We next determine the share of Ta replaced by Nb that gives K3Ta3B2O12 (P-62m) a lattice parameter c of 3.8913 Å, within 0.0007 Å, through a series of PBEsol calculations in Quantum ESPRESSO. Runs are available at 0, 33.3, 66.7 and 100 % and at no other settings.

At 0 %, the starting point, the result is 3.9045 Å. Because the first run was already at a limit of the range and came out too high, the remaining choices all fall on one side. 66.7 % was next in line and produced 3.8961 Å. The result moved toward the target without reaching it, so the next run goes further, to 100 %. It yields 3.8913 Å. The result falls within the tolerance, so this setting is the one we keep.